Calculations with PBEsol in VASP are used to find the biaxial strain in the (110) plane at which the mean nearest-neighbour distance of HfCoNiSi2 (I-4m2) comes to 2.378 Å, to within 0.001 Å. Calculations are available only at 0, +1.2, +2.4 and +3.6 %.

Initially, a run is made at 0 %. It returns 2.356 Å. So far the result is too low. It is known that stretching a crystal usually moves its atoms apart. The search therefore moves to +1.2 %, and the result there is 2.362 Å. The last two results, joined by a straight line, point to about +4.4 %. The nearest available setting is used, at +3.6 %, and gives 2.378 Å. This satisfies the tolerance. The search therefore ends, having required three runs in total.

All runs are listed in the following table in the order of their execution.

```json
[
  {"strain (%)": 0, "mean nearest-neighbour distance (Å)": 2.356},
  {"strain (%)": 1.2, "mean nearest-neighbour distance (Å)": 2.362},
  {"strain (%)": 3.6, "mean nearest-neighbour distance (Å)": 2.378}
]
```